At which strain along [001] under uniaxial stress does the uniaxial stress of SnSb (rock salt) reach 1.06 GPa, within 0.10 GPa? I answer this question with calculations using MACE-MPA-0 in MACE. Calculations are available only at the following settings: -1, -0.5, +0.5 and +1 %.

The first run, at +0.5 %, gives 0.57 GPa. The search has so far produced a value that is too low. As more stretching needs more tensile stress, the setting to try next is +1 %. Its result is 1.11 GPa. The result falls within the tolerance, and two runs were enough to reach it. By interpolation, the setting that gives exactly 1.06 GPa lies near +0.954 %.